This search determined the share of Zn replaced by Mg at which the formation energy of ZnSiN2 (Pna2_1) equalled -1.031 eV/atom within 0.020 eV/atom, using PBEsol in Quantum ESPRESSO 7.5. At no setting other than 0, 25, 50, 75 and 100 % was a run possible.

At 100 %, the starting point, the result was -1.309 eV/atom. At the outermost setting, the first run had returned a value below the target. The search continued on the one remaining side with 50 %, which gave -1.121 eV/atom. The straight line through the two most recent results crossed the target near 26 %. At 25 %, the nearest available setting, the result was -1.023 eV/atom. The target of -1.031 eV/atom was thereby met within the tolerance, and the search ended after three runs.